The aim is to find the biaxial strain in the (0001) plane at which the density of FeCo4Ni (P3m1) reaches 8.851 g/cm³ within 0.009 g/cm³. Each run uses optB88-vdW in VASP 6.6.1. Only the settings -0.5, 0, +0.5 and +1 % are available for calculation.

A first calculation at 0 % gives 8.917 g/cm³. The last result was too high. The relevant physical fact is that stretching a crystal usually lowers its density. Accordingly, +1 % was chosen next. This run gave 8.792 g/cm³.

From a straight line through the last two results, the target lies at about +0.53 %. The next run is at +0.5 % and gives 8.854 g/cm³. The deviation from 8.851 g/cm³ is within the tolerance. In total, the search took three runs.